The question to be answered is at which strain along [001] under uniaxial stress the mean nearest-neighbour distance of Ba2ZrTiO6 (P4/mmm) reaches 2.2047 Å, within 0.0005 Å. It is answered by calculations with PBE in Quantum ESPRESSO. Only a limited set of settings is available for the calculations, namely -1.6, -0.8, 0, +0.8 and +1.6 %.

First, the calculation is carried out at 0 %. The result is 2.2029 Å. It is known that stretching a crystal usually moves its atoms apart. With the current value too low, the setting is therefore moved to +0.8 %, and 2.2047 Å is obtained. Since this lies within the tolerance, no further run is needed.